Which of 13 crystals of space group Pmmm that contain germanium has a lattice parameter a of 3.814 Å, within 0.040 Å? The lattice parameter a is calculated with PBE in Quantum ESPRESSO, one candidate at a time.

The mean atomic mass of each candidate is known in advance, as the table shows:

| candidate | mean atomic mass (u) |
|---|---|
| Zr2TiGeO8 | 36 |
| Ge3SnO8 | 39 |
| V2SiGe | 51 |
| Ti3NbSi2Ge2 | 55 |
| CsGeI2Cl | 99 |
| Hf2TiGeO8 | 50 |
| TiNbSiGe | 60 |
| HfTiSiGe | 82 |
| ZrHfTiGeO8 | 43 |
| TiGeO4 | 31 |
| Hf2SiGe | 114 |
| Si2GeSnO8 | 31 |
| SiGe2SnO8 | 35 |

Earlier results for crystals of space group Pmmm that contain germanium show a pattern. Those with a higher mean atomic mass mostly have a larger lattice parameter a. That helps steer the search.

1. The first calculation is for V2SiGe. It yields 3.312 Å.
2. That is too low, so the next candidate should have a higher mean atomic mass. The choice is HfTiSiGe, whose mean atomic mass is 82 u. It gives 3.813 Å.

The result falls within the tolerance. This is the crystal the search set out to find.